## On the strain along [010] under uniaxial stress required for a given uniaxial stress of ZrTiPb2O6 (Amm2)

Calculations with PBE, performed in VASP, are used to determine the strain along [010] under uniaxial stress at which ZrTiPb2O6 (Amm2) attains a uniaxial stress of 1.048 GPa, to within 0.200 GPa. The set of settings at which calculations were possible is limited to -2, -1, +1 and +2 %.

Calculated at +2 %, the value is 2.450 GPa. Given that the present result is too high, and given that more stretching needs more tensile stress, the appropriate next setting is −1 %. It gives −0.987 GPa. A linear estimate from the last two runs places the target near +0.8 %. The closest setting that can be used is +1 %, and there the value is 1.159 GPa. This lies within the tolerance around the target of 1.048 GPa, and the search ends after three runs.